## Finding a crystal with the wanted electron affinity among films with (100) faces that contain oxygen

Using r2SCAN in VASP 6.6.1, I went through 11 films with (100) faces that contain oxygen one at a time to find one with an electron affinity of 4.4 eV, allowing 0.2 eV. Earlier calculations had given the mean nearest-neighbour distance for every candidate, listed below.

\begin{tabular}{lrrr}
\hline
candidate & crystal structure & film & mean nearest-neighbour distance (Å) \\
\hline
RbO(100) & Immm & 10.4 Å & 2.1500 \\
ZrGeO4(100) & Cmmm & 6.5 Å & 1.8852 \\
HfWO4(100) & P4/nmm & 3.5 Å & 1.9784 \\
YClO(100) & P4/nmm & 7.7 Å & 2.4149 \\
Mg4ZnO5(100) & C2/m & 4.3 Å & 1.8556 \\
HfO2(100) & P4\_2/nmc & 3.6 Å & 1.9771 \\
ThSO(100) & P4/nmm & 7.9 Å & 2.4840 \\
TiO2(100) & rutile & 9.2 Å & 1.8547 \\
Ta2ZnO6(100) & P4\_2/mnm & 9.5 Å & 1.9081 \\
CsAuO(100) & Cmcm & 5.8 Å & 2.2843 \\
ZrHfO4(100) & Cmmm & 13.7 Å & 2.0147 \\
\hline
\end{tabular}

Among films with (100) faces that contain oxygen, earlier results showed mean nearest-neighbour distance and electron affinity mostly moving in opposite directions: a larger mean nearest-neighbour distance usually meant a smaller electron affinity. This guided the choice.

I started with TiO2(100), which gave 5.2 eV. The result was above the target, so the next candidate needed a larger mean nearest-neighbour distance. I chose HfO2(100) (1.9771 Å), which gave 2.0 eV. The last two points, on a straight line, pointed to a mean nearest-neighbour distance of about 1.8853 Å. Among the remaining crystals, ZrGeO4(100) with 1.8852 Å was closest. It gave 6.0 eV. A straight line through the last two results put the target at a mean nearest-neighbour distance of about 1.9220 Å. Of the crystals left, Ta2ZnO6(100) came nearest (1.9081 Å), and it gave 4.3 eV. After four runs, Ta2ZnO6(100) gave 4.3 eV, which was within tolerance.